At which strain along [0001] under uniaxial stress does VInC2 (P3m1) reach a transverse strain of −0.253 %, within 0.050 %? I worked this out with PBE calculations in VASP. Only -2, -1, +1 and +2 % are available as settings for these runs.

Starting at −1 %, the calculation gave 0.229 %. With the current value too high, and given that a crystal that is stretched in one direction usually shrinks across it, the sensible next step was +1 %. It produced −0.224 %. This lands close enough to the target of −0.253 %, and the search ended after two runs.